Calculations with PBEsol in VASP are used to find at which biaxial strain in the (0001) plane the mean nearest-neighbour distance of AlN (wurtzite) comes to 1.909 Å, within 0.001 Å. Runs could be performed at -1, 0, +1 and +2 % and at no other settings.

The search begins at 0 %, which gives 1.891 Å.

Here the value was too low, and stretching a crystal usually moves its atoms apart. The next setting chosen on that basis was +2 %, giving 1.909 Å.

That result is within the tolerance, and no further runs were needed.